Finding the share of P replaced by As at which AlP (zinc blende) reaches a target volume per atom

This section seeks the share of P replaced by As that brings the volume per atom of AlP (zinc blende) to 21.62 Å³, within 0.10 Å³. The calculations are done with PBEsol in VASP 6.6.1. Within this work, runs are possible at 0, 25, 50, 75 and 100 % and at no other settings.

The first run, at 25 %, gives 21.05 Å³. The value is too low. Which way to move is not yet known from one run, so 0 % is tried next and gives 20.47 Å³. A straight line through the last two runs reaches the target at about 50 %. The nearest available setting is 50 %, and it gives 21.65 Å³. Here the tolerance is met, and the search stops after three runs in total.

For reference, every run discussed in this section is collected in the following table in chronological order.

```
share replaced (%)  volume per atom (Å³)
25                                 21.05
0                                  20.47
50                                 21.65
```